The task is to pick, from 12 crystals of three elements, a crystal whose refractive index is 2.80, give or take 0.05. Each candidate is calculated in turn with PBEsol, using VASP. The following table gives one value per candidate: its minimum direct gap, as found in earlier calculations.

| candidate | structure | minimum direct gap (eV) |
|---|---|---|
| ScAlO3 | C2/m | 4.38 |
| MgGeO3 | Cmcm | 2.79 |
| ScTaO4 | Cmmm | 2.54 |
| Sc3AlN4 | P-43m | 2.45 |
| NaBiF6 | Fm-3m | 2.90 |
| PbCO3 | Pnma | 3.33 |
| ZrSO | P2_13 | 3.04 |
| LiBrF6 | R-3 | 3.76 |
| TaIrSn | half-Heusler | 1.55 |
| ZrSi5N8 | I-4 | 3.33 |
| ZnPbS2 | P-4m2 | 1.51 |
| K2TiCl6 | Fm-3m | 2.06 |

Let us use what is already known about crystals of three elements. For these crystals, earlier results show that a larger minimum direct gap mostly comes with a lower refractive index, and this helps us decide which candidate to try. First we take MgGeO3, for which the refractive index is 1.99. Since the value is too low, a crystal with a smaller minimum direct gap is chosen next. This is K2TiCl6, with 2.06 eV, and it gives 1.89. The result for K2TiCl6 moved away from the target, against the rule of thumb. So the minimum direct gap is not all that matters here. We continue the search. Since the value is too low, a crystal with a smaller minimum direct gap is chosen next. This is ZnPbS2, with 1.51 eV, and it gives 2.82. That is within the tolerance, which means we have found the crystal we wanted.